Screening films with (100) faces for a target ionisation energy

The aim is to find which of 15 films with (100) faces has an ionisation energy of 2.08 eV, within 0.07 eV. The ionisation energy is calculated for one candidate at a time with HSE06 in the unnamed plane-wave code.

For each candidate, the band gap from earlier calculations is given below.

```
candidate         crystal structure    film  band gap (eV)
SrAlGaSe4(100)               P4/nbm  15.3 Å          2.999
Ag3AsS4(100)                 Pmn2_1  11.6 Å          2.281
Ca2SnO4(100)                   Pbam  14.3 Å          3.069
Ag2GeTeS2(100)                 Imm2   4.1 Å          2.385
Sn2Te5(100)                    C2/m  17.5 Å          1.237
Ca2PtO4(100)                   Pbam   8.6 Å          1.454
Sr3SiO(100)                    Pnma   7.1 Å          0.495
Al2CuAgTe4(100)               I-42m  12.1 Å          1.383
TaZn2N3(100)                 Cmc2_1  14.6 Å          3.453
Mg2Zn2HgSe5(100)              I-4m2   8.3 Å          2.232
Zn3Hg2Se5(100)                 Imm2   6.2 Å          2.169
ZnGeO3(100)                    Pnma   7.6 Å          3.244
CdHg2Se2S(100)               Cmc2_1  19.2 Å          1.187
Cu2SiS3(100)                 Cmc2_1   5.4 Å          2.724
Cu2GeSe2S(100)               Cmc2_1  17.3 Å          1.364
```

For films with (100) faces, earlier results link a larger band gap with a higher ionisation energy in most cases. Candidates are picked on that basis.

SrAlGaSe4(100) is calculated first and gives 6.70 eV.

To bring the value down, Sr3SiO(100) is calculated next, with a smaller band gap of 0.495 eV. It yields 2.09 eV.

The result matches the target of 2.08 eV within the tolerance, so this crystal is the one sought.